Problem: at which strain along [11-20] under uniaxial stress does the minimum direct gap of Al2O3 (R-3c) reach 6.03 eV, within 0.01 eV? I answer this with LDA calculations in Quantum ESPRESSO. I took the crystal structures from earlier relaxations with HSE06. The settings available to me are -0.8, 0, +0.8 and +1.6 %, and nothing in between.

The first run, at 0 %, gives 6.22 eV.

Since the result is too high and a single run shows no direction, I add a run at +0.8 %. It yields 6.13 eV.

A straight line through the last two runs reaches the target at about +1.69 %. The nearest available setting is +1.6 %, which gives 6.03 eV.

I am now within the tolerance of the target and stop after three runs.